At what pressure is the lattice parameter a of NaLiNb2O6 (R3) equal to 5.3036 Å, within 0.0060 Å? We settle this with vdW-DF-C09 calculations in SIESTA 5.4.2. Keep in mind that the runs are limited to 0, 2, 4 and 8 GPa.

At 8 GPa, the first result is 5.2439 Å. We are too low at the moment. Recall that pressure usually shortens the lattice parameters. Following that, we try 2 GPa next, which gives 5.3203 Å. A linear estimate from the last two points puts the target near 3.3 GPa, so we run at 4 GPa, the closest setting, and get 5.2927 Å. So the search ends without a match. Between 2 GPa and 4 GPa the result crosses 5.3036 Å, yet both results miss the tolerance. We report 4 GPa, which gives 5.2927 Å, as the closest. A linear estimate puts the target at about 3.2 GPa.